Among 9 crystals that contain antimony, we look for an effective electron mass of 0.262 mₑ with a tolerance of 0.009 mₑ. The effective electron mass of each candidate is calculated with SCAN in GPAW, one at a time. Before choosing, we collect what is already known. Earlier calculations provide the minimum direct gap for each candidate:

| candidate | minimum direct gap (eV) |
|---|---|
| Al2GaInSb4 (Cm) | 0.5 |
| Al2SbAs (P-4m2) | 1.0 |
| Cs2AgSbCl6 (Fm-3m) | 2.6 |
| Al2SbAs (P3m1) | 0.7 |
| Al3InSb2As2 (Pmm2) | 0.7 |
| Rb3Sb (Fm-3m) | 1.2 |
| NaSbN2 (R-3m) | 2.5 |
| Na3Sb (Fm-3m) | 1.0 |
| KZnSb (P-6m2) | 0.7 |

Earlier results for crystals that contain antimony show that those with a larger minimum direct gap mostly have a larger effective electron mass. This rule guides the choice of the next candidate.

Starting with Al3InSb2As2, we obtain 0.108 mₑ. Too low. Following the rule of thumb, we pick NaSbN2, with a larger minimum direct gap of 2.5 eV. The result is 0.211 mₑ. The result is below the target. The next choice is a crystal with a larger minimum direct gap: Cs2AgSbCl6, at 2.6 eV. It gives 0.361 mₑ. No crystal was found. To see why the search stops, compare two facts. First, the results so far and the search rule require a minimum direct gap between 2.5 eV and 2.6 eV. Second, none of the candidates not yet tried lies in that range. The result nearest to the range was 0.211 mₑ, for NaSbN2.